Which of the 12 crystals that contain sulfur has a band gap of 0.81 eV, within 0.10 eV? To answer this, candidates were calculated one after another with PBEsol0 in PySCF. The structures were not relaxed in this step but had already been optimised with PBEsol. The mean atomic mass, which is already known for every candidate, is listed below.

```
candidate      structure  mean atomic mass (u)
Cd3HgTe2SeS         P3m1                   113
ZnCd3S4            P-4m2                    66
BaSn2PbS4           C2/m                    89
Zn4TeSe2S          P-42m                    72
AuCSN             P6_3mc                    64
Cd3HgTe2S2          P3m1                   107
HgPbTeS              R3m                   142
Zn2CdHgS4           P3m1                    72
ZnS          zinc blende                    49
TaCu3S4            P-43m                    62
AgCSN             P6_3mc                    41
Zn4Se3S            P-43m                    66
```

The selection relied on a trend seen in earlier results for crystals that contain sulfur, in which a higher mean atomic mass usually accompanies a smaller band gap.

We began with AgCSN, for which the band gap was calculated to be 3.69 eV. To lower the value, a candidate with a higher mean atomic mass was selected. Cd3HgTe2SeS, with 113 u, gave 0.87 eV. This crystal thus satisfies the target of 0.81 eV and concludes the search.